This search varies the pressure for La (P6_3/mmc). The target is a mean nearest-neighbour distance of 3.59 Å, give or take 0.01 Å. The calculations use PBEsol in Quantum ESPRESSO 7.5. We can run at 0, 0.5, 1, 1.5 and 2 GPa. No other settings are possible.

The search begins with a run at 0 GPa, which gives 3.63 Å. The value so far is too high. We know that pressure usually brings the atoms closer together. This points to 1 GPa as the next setting. It gives 3.59 Å. This falls within the tolerance of the target value, 3.59 Å. The search ends after two runs.